Strain along [1-100] under uniaxial stress as a route to a target transverse strain in BaY2Zr (P-6m2)

The aim is to find the strain along [1-100] under uniaxial stress at which BaY2Zr (P-6m2) has a transverse strain of 0.298 %, within 0.030 %. Each run is a PBEsol calculation in VASP 6.6.1. A run can be set up at -1, -0.5, +0.5 and +1 %, but not at any other setting.

The first run, at +0.5 %, gives −0.143 %. So far the result is too low. It is known that a crystal that is stretched in one direction usually shrinks across it. This points to −1 % as the next setting, which gives 0.288 %. That meets the target within the tolerance, so the search finishes with two runs.